Runs with PET-OMAD-S in UPET determine at which pressure the lattice parameter c of Ta2WMoN4 (P3m1) comes to 11.55 Å, within 0.01 Å. The settings open to calculation are 0, 2, 4 and 8 GPa, and no others.

A first run at 8 GPa yields 11.47 Å. So far the result is too low, and because pressure usually shortens the lattice parameters, the search moves to 2 GPa: 11.53 Å. A straight line through the last two runs reaches the target at about 0.0 GPa. The nearest available setting, 0 GPa, gives 11.55 Å. The result is within the tolerance, and the search stops.